Among 11 crystals that contain aluminium, I looked for one with an elastic constant C13 of 149.2 GPa, give or take 5.0 GPa. Each candidate was calculated separately with PBE in VASP. Earlier calculations give the following formation energy for the candidates:

```
candidate,structure,formation energy (eV/atom)
TaAl,P4/mmm,-0.23
AlH3,R-3c,0.00
AlGa3Sb4,P-4m2,-0.16
TiAlN2,P-4m2,-1.20
Al3Ga2InSb6,P31m,-0.15
GaAlSb2,R3m,-0.16
AlInCu2S4,P-3m1,-0.52
AlGa2As2P,I-4m2,-0.41
VAl3,I4/mmm,-0.29
NbAlCo2,P4/mmm,-0.36
Al3SbAs2,P3m1,-0.34
```

Earlier results for crystals that contain aluminium show that a higher formation energy mostly goes with a lower elastic constant C13, so that's a useful guide for picking the next candidate.

I started with AlH3, which gives 15.5 GPa. That's below the target. Next is AlInCu2S4, whose formation energy is lower at −0.52 eV/atom, and it gives 45.6 GPa. Too low means going to a lower formation energy. For TiAlN2 (formation energy −1.20 eV/atom) the result is 145.8 GPa. It's within the tolerance, so this is the one. Total: three runs.